Using PET-OMat-S in UPET, I search for the biaxial strain in its plane at which the minimum optical phonon frequency of AlN (single layer) equals 357.39 cm⁻¹, within 2.00 cm⁻¹. The settings at which I am able to carry out runs are -1.6, -0.8, 0, +0.8 and +1.6 %.

I begin at +0.8 %, which gives 386.17 cm⁻¹. Since the result lies above the target and one run says nothing about the direction, I add a run at 0 %, which gives 378.39 cm⁻¹. If I draw a straight line through the last two results, it meets the target near −2.16 %. I run the closest available setting, −1.6 %, and obtain 358.69 cm⁻¹. With this I have reached 357.39 cm⁻¹ within the tolerance, after three runs in all.